Sought: the pressure that gives PbS (P6_3/mmc) a density of 6.22 g/cm³, within 0.06 g/cm³. All runs were made with PBEsol in the unnamed code. No settings other than -2, -1, 0, 3, 15, 30, 50 and 75 GPa were considered in the calculations.

First, a run at 30 GPa is performed, giving 8.81 g/cm³. The next run used -1 GPa, which gave 6.18 g/cm³. This setting was chosen on the side indicated by physics, since pressure raises the density and the preceding value was too high. The deviation from the target is within the tolerance. The search was therefore closed.